### Tuning the strain normal to the plane of SrTi2PbO6 (P4/mmm) by biaxial strain in the (001) plane

The aim is to find the biaxial strain in the (001) plane at which the strain normal to the plane of SrTi2PbO6 (P4/mmm) reaches −0.402 %, within 0.070 %. Calculations with PBE in GPAW answer this. Calculations could be carried out at -1, -0.5, +0.5 and +1 % and at no other settings.

The first run, at −1 %, gives 0.757 %. The result so far is too high. It is known that a crystal that is stretched in a plane usually gets thinner across it. The next run therefore uses −0.5 %. It gives 0.372 %. A linear estimate from the last two points puts the target near +0.51 %. We run at +0.5 %, the closest setting available. The result is −0.358 %. The result falls within the tolerance. In total, the search took three runs.

Each run mentioned so far appears in the table below. Rows follow the order in which the runs were made.

```
strain (%),normal strain (%)
-1,0.757
-0.5,0.372
0.5,-0.358
```